**Which of the crystals that contain magnesium has the desired formation energy?**

To find a formation energy of -0.893 eV/atom, within 0.100 eV/atom, among 11 crystals that contain magnesium, I ran PBE calculations in VASP 6.6.1 for one candidate after another. Earlier calculations provide the mean nearest-neighbour distance for every candidate, as shown in the following table.

```
candidate     structure  mean nearest-neighbour distance (Å)
MgZnSe2            Cmmm                                 2.51
Mg2BeO3            Imm2                                 1.78
Mg2Sn2TeSe2S       Pmmm                                 2.87
MgPb               Pmma                                 3.26
MgCd6Te6Se           Cm                                 2.80
SrMg2            I4/mmm                                 3.31
MgMn2Te3          P-3m1                                 2.91
KLaMgMoO6         F-43m                                 2.11
MgSiN2             Ima2                                 1.81
Mg5ZnO6            Cmmm                                 2.12
Mg3ZnO4            Cmmm                                 2.12
```

Earlier results for crystals that contain magnesium show that those with a larger mean nearest-neighbour distance mostly also have a higher formation energy, and this is used to guide the choice of candidates.

The first candidate is SrMg2, with a calculated formation energy of -0.019 eV/atom. That is too high, so the next candidate should have a smaller mean nearest-neighbour distance: Mg2Sn2TeSe2S, at 2.87 Å. It gave -0.677 eV/atom. A linear estimate from the last two points places the target near a mean nearest-neighbour distance of 2.73 Å. The closest remaining candidate is MgCd6Te6Se, at 2.80 Å, which yielded -0.537 eV/atom. For MgCd6Te6Se, the outcome departed from the target instead of approaching it, indicating that the mean nearest-neighbour distance is only a rough guide. Since the result is above the target, I chose a crystal with a smaller mean nearest-neighbour distance, namely MgZnSe2 (2.51 Å), which gave -0.937 eV/atom. That matches the target of -0.893 eV/atom, so this crystal is the one looked for.